We sought the pressure at which the lattice parameter c of KAlMo2O8 (P-3m1) reaches 7.0299 Å, within 0.0400 Å, using PET-OMat-S calculations in UPET 0.3.1. Runs can be carried out only at 0, 1.5, 3, 4.5 and 6 GPa, with no intermediate settings.

Starting at 0 GPa, we obtain 7.3272 Å. It is known that pressure usually shortens the lattice parameters. As the value reached so far is too high, the search moves to the side this points to, where 1.5 GPa gives 7.0232 Å. The target is met at 1.5 GPa, where we obtain 7.0232 Å, after a total of two runs. Interpolation between the runs places the setting for exactly 7.0299 Å at roughly 1.47 GPa.